The task is to find the share of As replaced by P at which InAs (zinc blende) has a density of 5.591 g/cm³, within 0.040 g/cm³. The runs use PBEsol+D3 in SIESTA 5.4.2. The calculations can be done at 0, 25, 50, 75 and 100 % and at no other setting.

First run: 100 %, giving 4.762 g/cm³. The first run used a setting at one end of the range. Its result was too low. Only settings on one side remain. The next run uses 75 % and gives 4.994 g/cm³. Draw a straight line through the last two results. It meets the target at roughly 11 %. Next run: 0 %, giving 5.585 g/cm³. The result is close enough to the target 5.591 g/cm³. No further run is needed.

The runs described so far are listed below in order.

```
share replaced (%)  density (g/cm³)
100                           4.762
75                            4.994
0                             5.585
```